Here we look for a crystal with a lattice parameter a of 4.150 Å, within 0.009 Å, among 9 crystals of space group Pmm2 that contain arsenic. One candidate at a time is calculated with CHGNet 0.3.0 using the chgnet package.

We already know the mean atomic mass of all candidates. It is listed below.

```
candidate	mean atomic mass (u)
Ga4SbAs3	78.2
AlGaIn2As4	78.3
Ga3AlAs4	67.0
AlInAsP	61.9
Ga2SbAs	84.0
Ga4BiAs3	89.1
Ga4As3P	66.8
Al3InAs2P2	50.9
Al4As3P	45.5
```

What do earlier results for crystals of space group Pmm2 that contain arsenic tell us? Mostly, a higher mean atomic mass goes together with a larger lattice parameter a, and we will let this guide the choice.

The first candidate is Ga2SbAs, and its lattice parameter a comes out as 4.231 Å. Because the result is too high, we choose Ga3AlAs4, whose mean atomic mass of 67.0 u is lower. Its result is 4.064 Å. Using a straight line through the two latest results, the estimate is a mean atomic mass of about 75.8 u. Of the candidates left, Ga4SbAs3 (78.2 u) is closest, and its result is 4.145 Å. That value is close enough to the target of 4.150 Å, and this crystal is the one the search was after. It took three runs.